# Finding the pressure that gives V2Cu3Ir3 (P-4m2) a chosen volume per atom

At what pressure does the volume per atom of V2Cu3Ir3 (P-4m2) reach 12.592 Å³, within 0.040 Å³? We answer this with calculations using PBEsol in GPAW. Only the following settings are available for runs: 0, 5, 10, 15 and 20 GPa.

We begin at 0 GPa and obtain 12.821 Å³. At this stage the value is too high. Physics helps with the next step: pressure lowers the volume per atom. We therefore choose 5 GPa, which gives 12.581 Å³. Since this is within the tolerance, the search is finished after two runs.